**Matching a target density of states near the Fermi level within films with (100) faces that contain boron**

Among 8 films with (100) faces that contain boron, I look for one whose density of states near the Fermi level is 0.529 states/eV per atom within 0.005 states/eV per atom. Each candidate gets its own LDA calculation in SIESTA.

I list below the known mean nearest-neighbour distance of the candidates, as obtained in earlier calculations.

| candidate | film | mean nearest-neighbour distance (Å) |
|---|---|---|
| Co2PdRe3B3(100) | 8 Å, Pd at the surface | 2.1332 |
| CoReB(100) | 8 Å, Co at the surface | 2.1163 |
| Ta7V2B6(100) | 9 Å, V at the surface | 2.1342 |
| Co2AuRe3B3(100) | 8 Å, Au at the surface | 2.1483 |
| Ta7Mo2B6(100) | 9 Å, Mo at the surface | 2.1497 |
| Ta7Nb2B6(100) | 9 Å, Nb at the surface | 2.1595 |
| Ta3B2(100) | 9 Å, Ta at the surface | 2.1595 |
| Co2PtRe3B3(100) | 8 Å, Pt at the surface | 2.1423 |

For films with (100) faces that contain boron, earlier results link a larger mean nearest-neighbour distance to a lower value of density of states near the Fermi level in most cases. I pick candidates with this in mind.

First I calculate CoReB(100) and get 0.841 states/eV per atom.

Too high, so I move to a larger mean nearest-neighbour distance and pick Ta3B2(100) (2.1595 Å). The result is 0.532 states/eV per atom.

The result lies within the tolerance, so this crystal is the one sought.